Target: a mean nearest-neighbour distance of 2.3757 Å for Si (P6_3/mmc), within 0.0008 Å. The setting varied is biaxial strain in the (0001) plane, and each run is carried out with SCC-DFTB in DFTB+. The permitted settings are fixed at 0, +1, +2 and +3 %, and no other values can be requested.

At +1 %, the initial run yields 2.3727 Å.

At this point the result is too low. It is known that stretching a crystal usually moves its atoms apart, so the search moves to +2 %, obtaining 2.3757 Å.

With this value inside the tolerance, the workflow finishes.